Calculations with PBE+D3(BJ), performed in CP2K, are used to find the strain along [001] under uniaxial stress at which SiGeSn2O8 (Cmm2) has a volume per atom of 10.533 Å³, allowing a deviation of 0.008 Å³. Calculations are available only at the settings -4.5, -3, -1.5 and 0 %.

Starting at -4.5 %, the calculation produces 10.432 Å³. The value so far is too low. Since stretching a crystal usually gives it more volume, the next run used -1.5 %, which gave 10.531 Å³. This is close enough to the target of 10.533 Å³, and the search stops.